Finding the biaxial strain in the (001) plane that gives CuAgS (Cmcm) a prescribed minimum direct gap

At what biaxial strain in the (001) plane does the minimum direct gap of CuAgS (Cmcm) come to 0.510 eV? A result within 0.007 eV is accepted, and each run is made with mBJ in VASP 6.6.1. The calculations were performed on structures previously relaxed with r2SCAN. Calculations can be carried out at the following settings only: -3, -2, -1 and 0 %.

At 0 %, the calculation yields 0.554 eV. The first run was made at the extreme setting, and the value obtained is too high. Only settings on one side remain, so −2 % is taken next. It gives 0.464 eV. If the last two points are joined by a straight line, the target is met at roughly −1.0 %. At −1 %, the nearest setting that can be used, the result is 0.506 eV. The required value, 0.510 eV, is reproduced within the tolerance, and the search is concluded.